The question here is the strain along [111] under uniaxial stress at which SrTiO3 (cubic perovskite) attains a volume per atom of 12.41 Å³, within 0.01 Å³, and it is answered by calculations with PBE in VASP. Runs could be performed at 0, +0.8, +1.6 and +2.4 % and at no other settings.

At 0 %, the first run yields 12.26 Å³. Here the value was too low, and stretching a crystal usually gives it more volume. The next setting chosen on that basis was +0.8 %, giving 12.31 Å³.

A straight line through the last two runs reaches the target at about +2.40 %. The nearest available setting is +2.4 %, which gives 12.41 Å³. The result falls within the tolerance, which concluded the search.